The task is to find, among 10 crystals of space group R3m, a crystal with a minimum direct gap of 2.954 eV, give or take 0.060 eV. We compute the candidates one by one with B3LYP in the unnamed plane-wave code. Geometries were taken from an earlier relaxation with PBE. We already have the mean atomic mass for each crystal, listed below.

| candidate | mean atomic mass (u) |
|---|---|
| Be3HgTe2S2 | 68.37 |
| MgBe3Te2S2 | 46.33 |
| ZnBe3Te2S2 | 51.47 |
| In5AsP4 | 77.29 |
| Si6GeC7 | 23.23 |
| ZrSi6C7 | 24.56 |
| Al5AsP4 | 33.37 |
| Ga5AsP4 | 54.74 |
| HfSi6C7 | 30.79 |
| Be3CdTe2S2 | 57.35 |

Among crystals of space group R3m, mean atomic mass and minimum direct gap mostly move in opposite directions: a higher mean atomic mass tends to mean a smaller minimum direct gap. This guides our choice. We start with MgBe3Te2S2, which gives 3.090 eV. Too high. Next is ZnBe3Te2S2, whose mean atomic mass is higher, at 51.47 u. The result is 2.973 eV. The result meets the target of 2.954 eV, so this is our crystal.